Among 10 crystals of space group P3m1 that contain carbon, we search for one whose density of states near the Fermi level equals 0.345 states/eV per atom to within 0.010 states/eV per atom. Each candidate is calculated in turn with MS2 in VASP.

As a starting point, the following table gives the volume per atom of each candidate, taken from earlier calculations.

```
candidate  volume per atom (Å³)
Ti2WCN2                     9.8
TiNbWC3                    10.5
HfNbWC3                    11.1
Si3Sn4C                    24.5
TaNbWC3                    10.8
ZrNbWC3                    11.3
Ti2NbCN2                   10.1
Ti2MoCN2                    9.8
Si3Ge4C                    19.0
Ge5Sn2C                    22.5
```

The choice of candidates is guided by earlier results for crystals of space group P3m1 that contain carbon, in which a larger volume per atom usually came with a lower density of states near the Fermi level. A first calculation on TaNbWC3 yields 0.387 states/eV per atom. Since the value is too high, we move to a crystal with a larger volume per atom, namely ZrNbWC3 at 11.3 Å³. Its result is 0.344 states/eV per atom. This crystal is therefore the one being looked for, and the search stops.